Which of 14 films that contain indium has a surface energy of 0.281 J/m², within 0.030 J/m²? The surface energy is calculated for one candidate at a time, with SevenNet-0 in SevenNet 0.13.0. Earlier calculations give the mean nearest-neighbour distance of each candidate. The table below lists them.

| candidate | crystal structure | film | mean nearest-neighbour distance (Å) |
|---|---|---|---|
| GaIn2P3(100) | I-4m2 | 6.1 Å | 2.4658 |
| In2NiAgPd(11-20) | P3m1 | 4.4 Å | 2.6957 |
| InN(11-20) | wurtzite | 5.3 Å | 2.1081 |
| In2O3(0001) | R-3c | 7.3 Å | 2.0878 |
| In3Sb2As(11-20) | P3m1 | 9.0 Å | 2.7547 |
| In3SbAsP(11-20) | P3m1 | 6.5 Å | 2.6513 |
| GaInSbP(11-20) | P3m1 | 4.2 Å | 2.4802 |
| Li2ScInO4(100) | I-4m2 | 8.5 Å | 2.1045 |
| In5As2P3(100) | I-4m2 | 8.4 Å | 2.5758 |
| In4Au(110) | Ccce | 5.7 Å | 2.8243 |
| In4NiAg(100) | I422 | 10.2 Å | 2.7038 |
| GaInSb2(11-20) | P3m1 | 6.7 Å | 2.7162 |
| Ga3In2Sb5(11-20) | R3m | 8.9 Å | 2.7148 |
| AlInAsP(11-20) | R3m | 4.1 Å | 2.4085 |

In films that contain indium, the mean nearest-neighbour distance and the surface energy mostly move in opposite directions, as earlier results show. Those with a larger mean nearest-neighbour distance thus tend to have a lower surface energy. This guided the search. First, In5As2P3(100) is tried. It gives a surface energy of 0.461 J/m². This lies above the target. A larger mean nearest-neighbour distance is needed. In3Sb2As(11-20) has 2.7547 Å and gives 0.319 J/m². The last two results define a straight line. It reaches the target near a mean nearest-neighbour distance of 2.8026 Å. In4Au(110), with 2.8243 Å, is closest. It yields 0.268 J/m². This crystal is the one sought. The search needed three runs in total.